In this exercise, the formation energy of 8 crystals that contain strontium is calculated one candidate at a time, using PBEsol in the unnamed code, until one comes within 0.080 eV/atom of -0.670 eV/atom.

Earlier calculations have already provided the volume per atom for all the candidates, which are listed here.

| candidate | volume per atom (Å³) |
|---|---|
| Sr3TaGa3Si2O14 (P321) | 13.09 |
| Sr4GeSnO8 (C2/m) | 13.74 |
| Sr2CaMgCu4As4 (C2/m) | 19.67 |
| Sr2CaMgCu4Sb4 (C2/m) | 22.81 |
| Sr3BPO3 (P6_3/mmc) | 18.63 |
| Sr2CaMgCu4P4 (C2/m) | 18.20 |
| SrHf2PbO6 (Imm2) | 13.64 |
| SrReF6 (R-3m) | 13.47 |

To guide the choice, we rely on earlier results for crystals that contain strontium: where the volume per atom is larger, the formation energy is mostly higher as well.

The search begins with Sr3BPO3, for which the result is -2.388 eV/atom. Since the value is too low, we try Sr2CaMgCu4Sb4, whose volume per atom is larger at 22.81 Å³. The result is -0.563 eV/atom. The result is above the target, so we move to a crystal with a smaller volume per atom. We choose Sr2CaMgCu4As4 (19.67 Å³), which gives -0.691 eV/atom. That matches the target of -0.670 eV/atom within the tolerance, and the search is complete after three runs.